TiTeS (single layer): biaxial strain in its plane required for a given film height

Task: find the biaxial strain in its plane that brings the film height of TiTeS (single layer) to 3.16 Å (tolerance 0.01 Å). Method: RPBE, program: GPAW 26.7.0. The set of settings for which results can be obtained is limited to -2, -1, 0, +1 and +2 %.

First run: 0 %, result 3.12 Å.

Since the value is below the target and one run gives no direction, the next run is at +2 %. The result is 3.06 Å.

A straight line through the last two runs reaches the target at about -1.3 %. The nearest available setting is -1 %, which gives 3.16 Å.

The tolerance is met, so no further run is needed.

All runs are summarised below, in the order of execution.

| strain (%) | height (Å) |
|---|---|
| 0 | 3.12 |
| 2 | 3.06 |
| -1 | 3.16 |